## Tuning the volume per atom of FeNi4Pt (P3m1) through the biaxial strain in the (0001) plane

The question was which biaxial strain in the (0001) plane brings the volume per atom of FeNi4Pt (P3m1) to 11.43 Å³, give or take 0.01 Å³. I answered it with PBEsol runs in VASP 6.6.1. The calculations can only be done at -1, -0.5, 0, +0.5 and +1 %, so those are the values to pick from.

I began with a run at 0 %. It came out at 11.58 Å³.

The value so far is too high. We know that stretching a crystal usually gives it more volume. So I tried −1 % next. It gives 11.43 Å³.

This lies within the tolerance of the target. The search took two runs.